The question here concerns MgZnCd2S4 (P3m1): for what strain along [1-100] under uniaxial stress is its volume per atom equal to 22.74 Å³, within 0.01 Å³? I address it with PBEsol, as implemented in VASP 6.6.1. Calculations are available only at the following settings: -1, 0, +1 and +2 %.

A first calculation at +2 % yields 22.94 Å³. The search has so far produced a value that is too high. As stretching a crystal usually gives it more volume, the setting to try next is 0 %. Its result is 22.81 Å³.

From the last two runs, a linear estimate puts the target at roughly −1.1 %. At −1 %, the nearest available setting, the result is 22.74 Å³. That is close enough to 22.74 Å³, and the search is complete.